Which of 9 films with (100) faces that contain oxygen has a maximum atomic spin moment of 2.12 μB, within 0.06 μB? The maximum atomic spin moment is calculated for one candidate at a time with PBEsol in SIESTA 5.4.2.

Earlier calculations give the density of states near the Fermi level of each candidate:

```
candidate      crystal structure                    film  DOS within 0.2 eV of the Fermi level (states/eV per atom)
CaVO3(100)                     –   8 Å, O at the surface                                                       0.28
BaFe2S2O(100)               Pmmn                   7.7 Å                                                       0.45
Cr2SO3(100)                    –   9 Å, S at the surface                                                       0.35
CoSb2O6(100)            P4_2/mnm                   4.7 Å                                                       0.44
VGeO4(100)                  Cmmm                  12.7 Å                                                       0.25
TiVO4(100)                 I-4m2                   7.5 Å                                                       0.40
Cr2SeO3(100)                   –  9 Å, Se at the surface                                                       0.40
VO2(100)                P4_2/mnm                  11.3 Å                                                       0.45
CrO2(100)               P4_2/mnm                  11.0 Å                                                       0.34
```

Among films with (100) faces that contain oxygen, a higher density of states near the Fermi level mostly goes with a larger maximum atomic spin moment, according to earlier results. The search uses this.

For Cr2SO3(100), the first candidate, the maximum atomic spin moment comes out as 2.37 μB. Too high. The next choice is CrO2(100), whose density of states near the Fermi level is lower at 0.34 states/eV per atom. It yields 2.16 μB. It matches the target of 2.12 μB. Search complete after two runs.